We sought, among 9 crystals of space group Imm2, one with a band gap of 0.58 eV, within 0.05 eV. The band gap was calculated for one candidate at a time, using PBE+D2 in Quantum ESPRESSO 7.5. Prior to these calculations, all structures were relaxed with PBEsol.

The mean atomic mass of each candidate is already known and listed below.

| candidate | mean atomic mass (u) |
|---|---|
| Ti2Mo2CN3 | 42.7 |
| NaNO2 | 17.2 |
| Al3AsP2 | 36.3 |
| SiGe | 50.4 |
| In3AsP2 | 80.2 |
| Al4GaP5 | 33.3 |
| Si5Ge | 35.5 |
| Ga3AsP2 | 57.7 |
| Al4GaAs5 | 55.2 |

For crystals of space group Imm2, earlier results indicate that the band gap is mostly smaller where the mean atomic mass is higher. This served as a guide in the search.

We began with Ti2Mo2CN3, whose band gap comes out as 0.00 eV. The result falls short of the target. Moving to a lower mean atomic mass, we calculated Si5Ge (35.5 u) and obtained 0.55 eV. The target is reached for Si5Ge, at 0.55 eV, after two runs in total.